## Matching a desired formation energy within crystals that contain bismuth

This search goes through 14 crystals that contain bismuth to find a formation energy of -2.0323 eV/atom within 0.0900 eV/atom. The calculations use PBEsol in Quantum ESPRESSO, one candidate at a time.

Previous calculations give the mean nearest-neighbour distance of all candidates. They are shown in the following table.

```
candidate,structure,mean nearest-neighbour distance (Å)
Ba3BiN,P6_3/mmc,2.8936
ScInBiN3,I4mm,2.2540
BaBiO3,C2/m,2.2626
Li7BiO6,R3,1.9274
Ba3Bi2O6,I4/mmm,2.3137
Bi3Sb2Te5,R-3m,3.1574
Al2Ga3Bi2Sb3,R3m,2.6747
AlBiS3,R3c,2.4606
In5TlBi6,P-4m2,3.1437
GaInBiSb,R3m,2.7546
Ba2ScBiO6,R-3,2.2323
Ca2NbBiO6,Pmm2,2.0415
BaNaZrBiO6,F-43m,2.2432
Tl3BiSe3,R3m,2.8697
```

The choice of candidates is guided by earlier results for crystals that contain bismuth. In these, the formation energy is mostly higher when the mean nearest-neighbour distance is larger. The first calculation, for Tl3BiSe3, gives -0.3016 eV/atom. The result is above the target. A smaller mean nearest-neighbour distance is chosen next: Ba2ScBiO6, with 2.2323 Å, which gives -2.4920 eV/atom. The last two results, joined by a straight line, point to a mean nearest-neighbour distance of about 2.3661 Å. Ba3Bi2O6 is nearest among those left (2.3137 Å) and gives -2.0328 eV/atom. This value is within the tolerance. The search ends with this crystal, after three runs.